Using PET-MAD-S 1.6 in UPET 0.3.1, we calculate the mean nearest-neighbour distance of 11 crystals that contain hafnium one by one until we find a mean nearest-neighbour distance of 2.55 Å within 0.03 Å.

For each candidate we already have the mean atomic mass, which is shown here.

| candidate | structure | mean atomic mass (u) |
|---|---|---|
| HfSiO4 | P2 | 45.1 |
| ZrHf3N4 | C2/m | 85.3 |
| HfWSi4Sn2O16 | P-4m2 | 40.3 |
| ScHf5 | P-62m | 156.2 |
| Zr2HfTiO8 | P-42m | 44.7 |
| ZrHfN2 | P6_3/mmc | 74.4 |
| HfNbN2 | R-3m | 74.9 |
| HfNb7C2N6 | Pmm2 | 58.6 |
| HfMo2N3 | C2/m | 68.7 |
| HfNb3N4 | Pm-3m | 64.2 |
| Hf3S4 | C2/m | 94.8 |

Previous results for crystals that contain hafnium indicate that the mean nearest-neighbour distance is mostly larger when the mean atomic mass is higher. That helps us choose among the candidates. For HfNbN2, the first crystal we calculate, the mean nearest-neighbour distance is 2.23 Å. The result is below target, so Hf3S4, with a higher mean atomic mass of 94.8 u, is next. It gives 2.56 Å. This is the crystal that meets the target of 2.55 Å, so the search is complete.